Reaching a chosen density in CoNiSi2 (Pmc2_1) by adjusting pressure

Our aim is to tune the pressure until the density of CoNiSi2 (Pmc2_1) equals 6.41 g/cm³ within 0.02 g/cm³, with every step computed using PBE in VASP. In answering it, we can draw only on calculations at 0, 3, 6, 9 and 12 GPa, the settings at which runs are possible.

A first calculation at 0 GPa returns 6.03 g/cm³. The result up to this point is too low. It is known that pressure raises the density, so the setting has to be shifted accordingly, and with 6 GPa the calculation gives 6.23 g/cm³. Drawing a straight line through the two latest results, we expect the target near 11.4 GPa. We therefore run at 12 GPa, the closest setting available, and obtain 6.41 g/cm³. This meets the target of 6.41 g/cm³ within the tolerance, and so the search is finished.